At which share of Sn replaced by Ge does the mean nearest-neighbour distance of Sn5Se3S7 (single layer) reach 2.5887 Å, within 0.0090 Å? Calculations with PBEsol in VASP answer this. Only the settings 0, 40, 60, 80 and 100 % are available for a run, and the search stays within them.

A first run at 100 % returns 2.4219 Å. The search starts at the end of the available range, but the value there is too low. As a result, every remaining candidate lies on one side, and 80 % comes next. It yields 2.4411 Å. The direction is right, the step too small. At 60 %, further along, we obtain 2.4682 Å.

Still not far enough, so the search moves further to 40 %, which gives 2.4970 Å. The value moves toward the target without reaching it. A run further on, at 0 %, returns 2.5937 Å. The search ends after five runs, at 0 %, where the value of 2.5937 Å meets the target of 2.5887 Å.